We sought the biaxial strain in the (0001) plane at which the density of states near the Fermi level of Re (hcp) reaches 0.838 states/eV per atom within 0.010 states/eV per atom, using AM05 calculations in VASP. Calculations are available only at the following settings: -2.4, -1.2, 0, +1.2 and +2.4 %.

An initial calculation at 0 % yields 0.774 states/eV per atom. As the result lies below the target and a single run does not indicate which way to proceed, we tried −2.4 %, which gives 0.717 states/eV per atom. A linear estimate from the last two results places the target near +2.7 %. At the closest available setting, +2.4 %, we obtain 0.909 states/eV per atom. Since the target falls between the values obtained at 0 % and +2.4 %, we chose +1.2 %, which lies between them. This yields 0.839 states/eV per atom. This agrees with the target of 0.838 states/eV per atom within the tolerance, and the search ends after four runs. Interpolation between the calculated points places the exact value of 0.838 states/eV per atom near +1.18 %.

The calculations described above are listed in the following table in the order in which they were performed.

```
strain (%)  DOS within 0.2 eV of the Fermi level (states/eV per atom)
0                                                               0.774
−2.4                                                            0.717
2.4                                                             0.909
1.2                                                             0.839
```